Choice of the strain along [001] under uniaxial stress for a given mean nearest-neighbour distance of VGa3 (Pm-3n)

Calculations with PBEsol in GPAW are used to find at which strain along [001] under uniaxial stress the mean nearest-neighbour distance of VGa3 (Pm-3n) comes to 2.5676 Å, within 0.0010 Å. The available settings are -1.6, -0.8, 0, +0.8 and +1.6 %. No other settings can be run.

The search begins at 0 %, which gives 2.5760 Å. The current result is too high. It is known that stretching a crystal usually moves its atoms apart. This points to -0.8 %, which gives 2.5674 Å. The target is met within the tolerance, and the search is complete. The exact target of 2.5676 Å lies at about -0.781 %, by interpolation between runs.